Calculations with r2SCAN in VASP 6.6.1 are used to find the biaxial strain in the (001) plane at which the volume per atom of Si5Ge3 (Amm2) comes to 22.2 Å³, to within 0.1 Å³. Calculations are available only at 0, +1.5, +3 and +4.5 %.

At 0 %, the starting point, the calculation gives 21.0 Å³. Stretching a crystal usually gives it more volume, as is known. As the value so far is too low, the search continues with +3 %, which produces 21.8 Å³.

The last two results, joined by a straight line, point to about +4.5 %. The nearest available setting is used, at +4.5 %, and gives 22.2 Å³. This lies within the tolerance, and no further runs are required.